Identification of a crystal with a given ionisation energy among films with (100) faces

Calculations with PBE in CP2K are made, one candidate after another, to find which of 10 films with (100) faces reaches an ionisation energy of 6.7 eV within 0.1 eV. These calculations start from structures that had been relaxed with LDA.

Earlier calculations provide the band gap for every candidate. These values are given in the following table.

```
candidate        crystal structure    film  band gap (eV)
HfTiO4(100)                  I-4m2   7.7 Å           3.08
ZrTi3O8(100)                  Cmmm   9.7 Å           1.60
LaLuO3(100)                   Pnma   8.8 Å           2.99
ScInN2(100)                   C2/m   6.8 Å           1.46
Zr2TeSO2(100)                 P2_1  11.6 Å           1.04
Sc2SeS2(100)                 I-4m2   3.8 Å           1.47
HfO2(100)                 P4_2/nmc   3.5 Å           4.06
ZrHfO4(100)                   Pmmn   7.1 Å           3.51
Li3AlGa2O6(100)               C2/m  12.9 Å           2.23
Ga2InAs3(100)                 Imm2   6.1 Å           0.24
```

The selection is guided by a trend found earlier for films with (100) faces: those with a larger band gap tend to have a higher ionisation energy.

1. For Zr2TeSO2(100), the first candidate, the calculation yields 5.2 eV.
2. As the result falls short of the target, the next candidate should have a larger band gap. HfTiO4(100), with 3.08 eV, gives 6.8 eV.

This value agrees with the target of 6.7 eV within the tolerance, so this crystal is the one sought.